# Search among crystals that contain sulfur for a specified Grüneisen parameter

A crystal with a Grüneisen parameter of 1.628, within a tolerance of 0.080, is sought among 14 crystals that contain sulfur. Calculations are performed one crystal at a time, with PBEsol in Quantum ESPRESSO 7.5. Earlier calculations provide the formation energy for every candidate, as shown below.

\begin{tabular}{lr}
\hline
candidate & formation energy (eV/atom) \\
\hline
HgS (wurtzite) & -0.1779 \\
MgHgS2 (P-4m2) & -0.7941 \\
Mg3PbS4 (Pm-3m) & -1.1218 \\
LiNbS2 (P6\_3/mmc) & -1.4323 \\
Sc4SN3 (Pm-3m) & -1.8517 \\
ZnHgS2 (P-4m2) & -0.4848 \\
K2Li2SeS (Imma) & -1.2394 \\
MgS (rock salt) & -1.4974 \\
Zn3CdS4 (P-43m) & -0.7606 \\
ZnHgS2 (P3m1) & -0.4629 \\
LiYS2 (R-3m) & -1.9217 \\
Mg2HgS3 (P3m1) & -0.9995 \\
KLaS2 (R-3m) & -1.9336 \\
Y3ScS4 (Pm-3m) & -2.0979 \\
\hline
\end{tabular}

The choice of candidates is guided by earlier results for crystals that contain sulfur, in which a higher formation energy mostly goes with a smaller Grüneisen parameter.

Sc4SN3 was calculated first and yielded 2.409. To bring the value down, the search moved to a higher formation energy: K2Li2SeS, with −1.2394 eV/atom, gave 1.343. Joining the last two results by a straight line, the target corresponds to a formation energy of approximately −1.4031 eV/atom. The calculation for LiNbS2, the nearest remaining candidate at −1.4323 eV/atom, gave 1.351. To bring the value up, the next pick had a lower formation energy. It was MgS, whose formation energy was −1.4974 eV/atom, and the result was 1.644. The target of 1.628 is thereby met within the tolerance, and this crystal is identified as the one sought.